### Looking through crystals of space group P-3m1 for a set maximum zone-centre phonon frequency without LO shift

Which of 13 crystals of space group P-3m1 has a maximum zone-centre phonon frequency without LO shift of 162.21 cm⁻¹, within 20.00 cm⁻¹? The maximum zone-centre phonon frequency without LO shift is calculated with MACE-MPA-0 in MACE, one candidate at a time. Each candidate's volume per atom is already known from past calculations. The table gathers them in one place.

| candidate | volume per atom (Å³) |
|---|---|
| GeSn2S3 | 23.4 |
| Au3Bi2PS6 | 20.6 |
| Sr3Ti2SnO9 | 12.7 |
| Co2RuSi6 | 13.7 |
| AlBAs2 | 15.7 |
| VMnAs2 | 15.8 |
| LaCeCu2Sn2 | 24.4 |
| NbCrMo2N4 | 9.9 |
| Ti4In2CO | 14.9 |
| ScAu2BiO4 | 16.2 |
| LaGa2BiO6 | 14.2 |
| TaVC | 12.5 |
| LaSi2Ge2 | 21.8 |

Past calculations on crystals of space group P-3m1 point to a trend. A larger volume per atom mostly comes with a lower maximum zone-centre phonon frequency without LO shift. This guides the choice of candidates.

Starting with TaVC, we get 557.22 cm⁻¹. The result is too high. The next pick is Au3Bi2PS6, with a larger volume per atom of 20.6 Å³. It returns 242.32 cm⁻¹. A linear estimate from the last two results points to a volume per atom near 22.7 Å³. The closest remaining candidate is GeSn2S3, with 23.4 Å³. Its result is 236.55 cm⁻¹. That is too high, so the next candidate should have a larger volume per atom. The choice is LaCeCu2Sn2, whose volume per atom is 24.4 Å³. It gives 170.80 cm⁻¹. This crystal is the one the search was looking for.